The pressure at which the minimum direct gap of H3C8N2O2 (P2_1) reaches 1.297 eV, within 0.005 eV, was determined by calculations with LDA in GPAW. The crystal structures had been relaxed with r2SCAN+D3(BJ) before these calculations were made. Calculations are restricted to the settings 0, 1.5, 3, 4.5 and 6 GPa, and no others can be run.

At 0 GPa, the first run gave 1.403 eV.

Since the first run already used an extreme setting and its value came out too high, the search could only continue in one direction. The next run was made at 3 GPa, which gave 1.321 eV.

By a linear estimate through the last two runs, about 3.9 GPa would be needed. At 4.5 GPa, the nearest setting available, 1.300 eV was obtained.

This lies within the tolerance, and the search was stopped after three runs.